# Finding the pressure that gives BaTe (rock salt) a target minimum direct gap

The minimum direct gap of BaTe (rock salt) should come to 2.93 eV, within 0.01 eV. Runs with B3PW91 in PySCF search for the pressure that gives it. The structures were relaxed beforehand with PBEsol, a different method. Runs are possible only at 0, 0.5, 1 and 2 GPa.

First run at 0 GPa: 3.01 eV. Because the first run already sits at the end of the available range and its result is too high, the search continues on the one remaining side with 0.5 GPa, which yields 2.97 eV.

A straight line through the two latest runs hits the target at about 1.00 GPa. At 1 GPa, the nearest available setting, the result is 2.93 eV. That is close enough to the target of 2.93 eV, and the search stops after three runs.